We want to find the biaxial strain in its plane at which ZnIn2S4 (single layer) has a maximum zone-centre phonon frequency without LO shift of 395 cm⁻¹, give or take 1 cm⁻¹. The runs use PET-MAD-S 1.6 in UPET 0.3.1. Keep in mind that calculations can be run only at -2.4, -1.2, 0, +1.2 and +2.4 %, so the answer has to be one of these settings.

The first run, at 0 %, gives 386 cm⁻¹. This is too low, and one run does not tell us which way to go, so a second run is made at -2.4 %. It gives 395 cm⁻¹. The result lies within the tolerance, which completes the search after two runs.